### Searching crystals that contain silicon for a wanted formation energy

The goal here is to find, among 10 crystals that contain silicon, one with a formation energy of -2.718 eV/atom, within 0.100 eV/atom. Candidates were calculated one after another with SevenNet-l3i5 in SevenNet. Previous calculations already provide the mean nearest-neighbour distance for all candidates. They are collected in the table.

```
candidate             mean nearest-neighbour distance (Å)
TiSiO4 (Pnc2)                                      1.7930
YTaSi2O8 (I-4m2)                                   1.7325
HfTaNbSi3 (I4mm)                                   2.5802
VNiSi (half-Heusler)                               2.3704
Ti4Ni4Si3Ge (Pm)                                   2.4103
SiGe (wurtzite)                                    2.4174
PtSi (Pnma)                                        2.4649
Pt2SiGe (Pmma)                                     2.5363
TaVSi4 (Amm2)                                      2.4934
TiCo6Si6 (P6/mmm)                                  2.3523
```

Earlier results for crystals that contain silicon show that those with a larger mean nearest-neighbour distance mostly have a higher formation energy. This guides the choice of the next candidate.

First in line is HfTaNbSi3. Its formation energy is -0.371 eV/atom. That is too high, so a crystal with a smaller mean nearest-neighbour distance comes next: TiSiO4, with a mean nearest-neighbour distance of 1.7930 Å. It gives -2.750 eV/atom. That settles it. This crystal is the one looked for, after two runs in total.